Search among crystals of space group Pca2_1 for a set minimum optical phonon frequency

Goal: among 9 crystals of space group Pca2_1, find one with a minimum optical phonon frequency of 52.04 cm⁻¹ (tolerance 2.00 cm⁻¹). Each candidate is calculated separately in the unnamed code at the PBEsol level. Each candidate already has a calculated mean nearest-neighbour distance. These are:

| candidate | mean nearest-neighbour distance (Å) |
|---|---|
| ZrS2 | 2.51 |
| HfS2 | 2.50 |
| TiS2 | 2.35 |
| ZrO2 | 2.07 |
| PdSnS | 2.47 |
| ZnAlNO | 1.87 |
| HfSe2 | 2.62 |
| HfO2 | 2.06 |
| NiAsP | 2.27 |

Earlier results for crystals of space group Pca2_1 show that those with a larger mean nearest-neighbour distance mostly have a lower minimum optical phonon frequency. This guides the choice.

1. Starting with TiS2, the minimum optical phonon frequency comes out at 105.48 cm⁻¹.
2. To bring the value down, HfSe2 is chosen (mean nearest-neighbour distance 2.62 Å, larger). Result: 51.53 cm⁻¹.

Close enough to 52.04 cm⁻¹, so this crystal is the answer. Stopped after two runs.